### Determination of the thickness of a film with (10-10) faces that yields a target density of states near the Fermi level in Ti2O (CdI2 type)

At which thickness of a film with (10-10) faces does the density of states near the Fermi level of Ti2O (CdI2 type) attain 1.22 states/eV per atom, within a tolerance of 0.02 states/eV per atom? This question is addressed by PBE calculations in VASP. The geometries used here were obtained from an earlier relaxation with PBEsol. Runs could be performed exclusively at 7.7, 10.2, 12.8 and 15.3 Å, and no intermediate settings were considered.

At 12.8 Å, the first result is 1.03 states/eV per atom. The value lies below the target. To establish the direction of change, a second run at 10.2 Å is made, giving 1.21 states/eV per atom. This falls within the tolerance, and the search is accordingly concluded.